Locating a prescribed Fermi velocity within a set of crystals that contain bismuth

Which of 10 crystals that contain bismuth has a Fermi velocity of 4.5 ×10⁵ m/s, within 0.2 ×10⁵ m/s? Calculations with PBE in GPAW 26.7.0 are run for one candidate at a time. All calculations start from structures that had been relaxed with PBEsol. The candidates and their known mean atomic masses are listed below.

```
candidate  structure  mean atomic mass (u)
GeBiTe2         P2/m                 134.2
ZnSnBi2          R3m                 150.5
CuBiTe2         P3m1                 131.9
Co2BiP         P-6m2                  89.5
HgBiS2          P3m1                 118.4
AuBiSe2         P3m1                 141.0
PtBi2         I4/mmm                 204.3
InAgBi          Imm2                 143.9
ScBi       rock salt                 127.0
InTlBi2       P4/mmm                 184.3
```

In crystals that contain bismuth, the Fermi velocity has mostly increased with the mean atomic mass in earlier results. The search relies on this tendency when choosing candidates.

The calculation begins with InAgBi and yields 10.0 ×10⁵ m/s. Too high a value calls for a lower mean atomic mass. The candidate Co2BiP, with 89.5 u, is calculated next and gives 4.6 ×10⁵ m/s. With this result the sought crystal is found. The search is complete.